**Selecting a crystal by density of states near the Fermi level from among crystals that contain titanium**

This workflow searches 13 crystals that contain titanium for a density of states near the Fermi level of 0.498 states/eV per atom, accepting results within 0.040 states/eV per atom. Each candidate is calculated in turn with PBEsol in SIESTA 5.4.2.

The candidates and their mean nearest-neighbour distance, as found in earlier calculations, are as follows.

| candidate | structure | mean nearest-neighbour distance (Å) |
|---|---|---|
| Ba2TiNbO6 | P4/mmm | 2.17 |
| TiW3 | R-3m | 2.72 |
| Ti2Ni | antifluorite | 2.50 |
| TiNbSn2O6 | P4/mmm | 2.12 |
| TiAl2W | P4/mmm | 2.73 |
| TiPtSi4 | Amm2 | 2.57 |
| Ti2Nb2CN3 | Cmmm | 2.14 |
| ZrTi3Si4 | Pm | 2.50 |
| TiWPC | P-6m2 | 2.23 |
| ZrTi2TaSi4 | Pm | 2.50 |
| TiAl | CsCl type | 2.74 |
| TiSe2 | P4_2/mnm | 2.49 |
| TiVSi4 | Amm2 | 2.47 |

Earlier results for crystals that contain titanium show that those with a larger mean nearest-neighbour distance mostly have a higher density of states near the Fermi level, and this guides the choice of the next candidate.

First, Ti2Ni is calculated, giving 1.730 states/eV per atom. Since the value is too high, TiNbSn2O6 is tried next because of its smaller mean nearest-neighbour distance of 2.12 Å. Its result is 0.263 states/eV per atom. Linear estimate for the mean nearest-neighbour distance at the target: about 2.18 Å. Nearest remaining candidate: Ba2TiNbO6, at 2.17 Å, giving 0.196 states/eV per atom. The rule of thumb fails for Ba2TiNbO6, whose result lies further from the target. The mean nearest-neighbour distance alone does not decide the outcome, and the search carries on. Since the value is too low, TiVSi4 is tried next because of its larger mean nearest-neighbour distance of 2.47 Å. Its result is 0.514 states/eV per atom. The value is close enough to 0.498 states/eV per atom, so this is the crystal required.